Which of the crystals that contain oxygen has the density we want

So we have 10 crystals that contain oxygen to pick from. Target density: 9.9 g/cm³, tolerance 0.2 g/cm³. Calculations are PBE in VASP, one crystal at a time. First, the mean atomic mass. We already have it for all of them:

```
candidate      structure  mean atomic mass (u)
Mg2HfTiO6           P4mm                    37
Li2O        antifluorite                    10
TaPb2SbO6         P4/mmm                    81
AlGaCu2O4          P-6m2                    36
BaCaNbFeO6         F-43m                    42
Ta3WO8              Cmmm                    71
MgGa2O4           spinel                    33
CrPdO2              C2/m                    48
SrLaGaO4            I4mm                    51
TiTaO4            Pmn2_1                    49
```

Earlier results on crystals that contain oxygen tell us something. Mean atomic masses and densities mostly rise together there. A higher mean atomic mass points to a higher density. That guides the search. For TiTaO4, the density is 7.1 g/cm³. That's our starting point. Below target. Next is Ta3WO8, whose mean atomic mass is higher, at 71 u. We get 10.0 g/cm³. That matches 9.9 g/cm³. This is the one. It took two runs.